Which of 9 crystals of four elements has an effective hole mass of 0.38 mₑ, to within 0.02 mₑ? The effective hole mass is calculated for one candidate at a time, with rev-vdW-DF2 in CP2K. Each crystal structure was first relaxed with PBEsol, and the calculations were then performed on the relaxed structures.

From previous calculations we already know the minimum direct gap of each candidate. These values are collected in the following table.

```
candidate    structure  minimum direct gap (eV)
CdPb3Te2Se2        R3m                     0.51
Cd3Pb2SeS4        Imm2                     1.06
LuAlGa2S6           R3                     1.30
NaLiNb2O6           R3                     3.22
Sc2InBN4          P2/m                     1.21
Mg3TeSeS          P3m1                     1.16
CaHfAl2O6       P4/mmm                     2.96
Zn3CdHgS5          R3m                     0.72
YSc2Ga2N5         Immm                     0.95
```

Previous work on crystals of four elements shows that a larger minimum direct gap mostly comes with a larger effective hole mass, which gives us a sensible order in which to try the candidates.

Our first candidate, LuAlGa2S6, gives 0.90 mₑ. The result is above the target, so we move to a crystal with a smaller minimum direct gap. We choose Zn3CdHgS5 (0.72 eV), which gives 0.33 mₑ. A straight line through the last two results puts the target at a minimum direct gap of about 0.77 eV. Of the remaining candidates, YSc2Ga2N5 comes nearest (0.95 eV), and it gives 0.41 mₑ. After three runs, the search stops without a match. Judging by the results so far and the rule that guided the search, the crystal we want should have a minimum direct gap between 0.72 eV and 0.95 eV, but none of the untried candidates falls in that range. The closest result was that of YSc2Ga2N5, at 0.41 mₑ.